The goal is to find the biaxial strain in the (001) plane that gives MgSiO3 (C2/m) a density of 3.455 g/cm³, within 0.006 g/cm³. Calculations with MACE-MPA-0 in MACE are used for this. The calculations can only be done at -1, 0, +1 and +2 %.

The search begins at 0 %. Here the result is 3.535 g/cm³. So far the result is too high. Since stretching a crystal usually lowers its density, the next setting should be +1 %. The run with +1 % gives 3.496 g/cm³.

A straight line through the last two runs reaches the target at about +2.1 %. The nearest available setting is +2 %. It gives 3.459 g/cm³. The target is met at +2 %. The value there is 3.459 g/cm³. The whole search used three runs.